### Searching among crystals that contain nickel for a target elastic constant C12

We screen 11 crystals that contain nickel for an elastic constant C12 of 128.7 GPa, allowing 6.0 GPa, with sequential PBEsol calculations in GPAW. For each candidate, the volume per atom is known from earlier calculations, as the following table shows.

| candidate | structure | volume per atom (Å³) |
|---|---|---|
| MgGaNi2 | Heusler | 12.5 |
| NiIrRu2 | P-6m2 | 12.9 |
| ScNiSb | half-Heusler | 18.2 |
| Co2NiGe | Heusler | 11.0 |
| YNi2 | cubic Laves | 14.7 |
| NiSiGe | half-Heusler | 14.2 |
| Ba2NiWO6 | Fm-3m | 12.9 |
| NiBi | NiAs type | 18.8 |
| NiSb | NiAs type | 16.8 |
| Ni3Pb2O2 | R-3m | 15.6 |
| MnNiSb | half-Heusler | 16.4 |

The choice of candidates follows a trend seen in earlier results for crystals that contain nickel. In these, a larger volume per atom usually comes with a lower elastic constant C12.

The search begins with ScNiSb, which yields 64.0 GPa. A smaller volume per atom should raise the result, so we calculate Ni3Pb2O2, with 15.6 Å³, and find 66.8 GPa. To bring the value up, we move to MgGaNi2, which has a smaller volume per atom (12.5 Å³). Its result is 130.9 GPa. With this result inside the tolerance, the search identifies this crystal and concludes after three runs.